A crystal with a chosen transverse speed of sound among crystals of three elements

One candidate at a time, PBE calculations in GPAW 26.7.0 give the transverse speed of sound of 9 crystals of three elements, until one reaches 4.417 km/s within 0.100 km/s.

The candidates and their volumes per atom, as found in earlier calculations, are these:

```
candidate         structure  volume per atom (Å³)
KNbO3                   R3m                  13.4
Hf2NiRu             Heusler                  16.8
Ba3PbTe4              Pm-3m                  42.3
AlInF6                  R-3                  13.2
Al3GaSb4              P-43m                  30.0
LiCrRu2             Heusler                  12.4
ZrTa2B6                R-3m                   9.5
Y4P2Se3               P-43m                  32.1
RbMnF3     cubic perovskite                  16.0
```

For crystals of three elements, previous calculations show a trend: as the volume per atom rises, the transverse speed of sound mostly falls. A larger volume per atom therefore suggests a lower transverse speed of sound. For RbMnF3, calculated first, the result is 2.511 km/s. Too low. The next candidate should have a smaller volume per atom, so we take ZrTa2B6 (9.5 Å³). Its result is 4.627 km/s. A straight line through the last two results puts the target at a volume per atom of about 10.1 Å³. Of the remaining candidates, LiCrRu2 comes nearest, with 12.4 Å³, and it gives 2.918 km/s. No crystal meeting the condition was found in three runs. Taken together with the guiding rule, the results narrow the wanted volume per atom to the interval between 9.5 Å³ and 12.4 Å³. The untried candidates all lie outside it, so the search ends. The closest value obtained was 4.627 km/s, for ZrTa2B6.